For NbAl3 (I4/mmm), the maximum zone-centre phonon frequency without LO shift depends on the strain along [001] under uniaxial stress. The search seeks a maximum zone-centre phonon frequency without LO shift of 316.01 cm⁻¹, within 0.80 cm⁻¹. The calculations use SevenNet 0.13.0 with SevenNet-0. Runs can be made at 0, +1.2, +2.4 and +3.6 % only.

The search starts at 0 %. This gives 311.87 cm⁻¹.
A result that is too low at an extreme setting leaves settings on one side only. The search therefore continued with +2.4 %. This run gave 321.48 cm⁻¹.
A straight line through the last two runs reaches the target at about +1.0 %. The nearest available setting is +1.2 %. It gives 316.32 cm⁻¹.
This is close enough to the target. The search took three runs in all.